Task: find the strain along [100] under uniaxial stress at which the density of MoSi2 (I4/mmm) reaches 6.288 g/cm³, within 0.004 g/cm³. Calculations with PBEsol in the unnamed code. Runs are available only at 0, +0.75, +1.5 and +2.25 %.

Start at +2.25 %. Result: 6.262 g/cm³.

+0.75 % was chosen next because stretching a crystal usually lowers its density and the value so far is too low. It gives 6.318 g/cm³.

Estimate by straight line: +1.55 %. Next run at +1.5 %: 6.290 g/cm³.

That meets the tolerance. No further runs needed.